The aim is to find the biaxial strain in the (010) plane that brings the strain normal to the plane of ZrTiSi4 (F222) to 0.292 %, within a tolerance of 0.040 %. The calculations are carried out with r2SCAN in VASP. No settings other than -1.6, -0.8, +0.8 and +1.6 % could be computed in this series.

At +0.8 %, the result was -0.176 %. The present result is too low, and because a crystal that is stretched in a plane usually gets thinner across it, the appropriate side of the range is clear. The next run, at -1.6 %, returned 0.406 %. According to a linear estimate based on the last two runs, the target lies at about -1.13 %. The nearest possible setting is -0.8 %, and it gave 0.192 %. The target of 0.292 % is bracketed by the results for -1.6 % and -0.8 %, which are neighbours among the available settings. Both miss the tolerance, so no setting is accepted. The result for -0.8 % is the closest, at 0.192 %. By linear interpolation the target would be reached at about -1.17 %.